Finding a target band gap among crystals that contain silicon

Calculations with PBEsol in Elk, one candidate at a time, should find which of 10 crystals that contain silicon has a band gap of 3.1 eV within 0.1 eV. A relaxation with r2SCAN precedes these calculations and supplies the structures.

Each candidate comes with a known mean atomic mass, as listed below:

```
candidate  structure  mean atomic mass (u)
NiSi            Pmmn                  43.4
Mg6SiTe2C      Fm-3m                  44.1
LuAgSi         P-62m                 103.6
Si3Ge           Cmcm                  39.2
Si2Ge3Sn        Imm2                  65.5
SiGeO4          Cmmm                  27.5
TaSiP         P4/nmm                  80.0
Si7Ge          P-43m                  33.7
Si4Ge3Sn        Pmm2                  56.1
Ca6SiSnO2     P4/mmm                  41.9
```

Earlier results for crystals that contain silicon show that those with a higher mean atomic mass mostly have a smaller band gap, and this guides the choice of the next candidate.

A first calculation for LuAgSi yields 0.0 eV.

Too low, so we pick a crystal with a lower mean atomic mass, namely Si7Ge at 33.7 u. It yields 0.3 eV.

The value falls short, so the search moves to a lower mean atomic mass. SiGeO4, at 27.5 u, returns 3.1 eV.

So the search ends here, with the crystal it looks for.